### Finding a crystal with a target minimum direct gap among crystals of space group I-42d

To find which of 10 crystals of space group I-42d has a minimum direct gap of 0.463 eV, within 0.080 eV, we run PBEsol calculations in VASP on one candidate at a time.

We already have the mean atomic mass for all of them, as listed below.

| candidate | mean atomic mass (u) |
|---|---|
| LiGaS2 | 35.20 |
| B2PN | 16.65 |
| InAlSb2 | 96.33 |
| CuAsSe2 | 74.10 |
| CsInS2 | 77.96 |
| ScAlN2 | 24.99 |
| GaInP2 | 61.62 |
| KGaSe2 | 66.69 |
| LiBS2 | 20.47 |
| ScCuTe2 | 90.93 |

For crystals of space group I-42d, earlier results suggest that the minimum direct gap is mostly smaller when the mean atomic mass is higher. We let this guide the search.

Starting with B2PN, we get a minimum direct gap of 2.205 eV. Since the value is too high, the next candidate has a higher mean atomic mass: CuAsSe2 with 74.10 u, giving 0.424 eV. That matches 0.463 eV closely enough, and we have found our crystal.